For SiO2 (P3_121), the biaxial strain in the (11-20) plane is sought at which the density equals 2.568 g/cm³ within a tolerance of 0.007 g/cm³. The calculations use BKS in LAMMPS 22 Jul 2025. At settings other than 0, +1, +2 and +3 %, no runs could be done.

The calculation at 0 % serves as a starting point and gives 2.616 g/cm³. It is known that stretching a crystal usually lowers its density. With the current value too high, the search therefore moves to +2 %, where the result is 2.521 g/cm³.

By a linear estimate based on the last two runs, the target lies at about +1.0 %. The next run is therefore at +1 %, with the result 2.568 g/cm³. The deviation from the target is now within the tolerance, and the search is concluded.